### Reaching a target density for RbAgO (I4/mmm) by varying the biaxial strain in the (001) plane

To find the biaxial strain in the (001) plane for which the density of RbAgO (I4/mmm) equals 4.909 g/cm³ within 0.007 g/cm³, we run a series of PBEsol calculations in GPAW 26.7.0. The choice is restricted to the settings -1.5, -1, -0.5 and 0 %, since runs are possible at these values only.

We start at −1.5 %, which gives 4.964 g/cm³. So far the value is too high. Since stretching a crystal usually lowers its density, the next run moves to the side that this points to, with −1 %, and gives 4.930 g/cm³.

From a linear estimate based on the last two runs, the target lies at about −0.69 %. Running at −0.5 %, the nearest available setting, yields 4.893 g/cm³. This search finds no suitable setting. The closest result is 4.893 g/cm³, from −0.5 %, and it belongs to the neighbouring pair −1 % and −0.5 %, whose results lie on either side of the target of 4.909 g/cm³ without either being within the tolerance. A straight line between them reaches the target at roughly −0.72 %.